Finding the pressure at which Nb2C (CdI2 type) reaches a set density

The question is at which pressure the density of Nb2C (CdI2 type) comes to 7.912 g/cm³, within 0.020 g/cm³. The runs use LAK in VASP 6.6.1. Calculations can be done at 0, 3, 6 and 12 GPa and at no other setting.

The first run, at 0 GPa, gives 7.544 g/cm³. Result so far: too low. From physics, pressure raises the density. The search therefore continues with 3 GPa, which gives 7.643 g/cm³. A straight line through the last two runs reaches the target at about 11.2 GPa. The nearest available setting is 12 GPa. It gives 7.920 g/cm³. The result is close enough to the target. No further run is needed.